Using PBEsol in Quantum ESPRESSO 7.5, we look for the biaxial strain in the (0001) plane that brings the band gap of MgZnSn2O6 (R3) to 2.073 eV, within 0.020 eV. Now, runs can be done at -2, -1, 0, +1 and +2 %, but not at any other setting.

Beginning at 0 %, the result is 1.970 eV. Too low, but one run alone doesn't show the direction, so we try +1 % next and get 1.863 eV. Following a straight line through the last two results lands us near -1.0 %. Running at the closest setting, -1 %, we get 2.060 eV. That is within the tolerance of the target, so the search stops here.

Below, the runs we just went through are gathered into a single table, kept in the order they were done.

| strain (%) | band gap (eV) |
|---|---|
| 0 | 1.970 |
| 1 | 1.863 |
| -1 | 2.060 |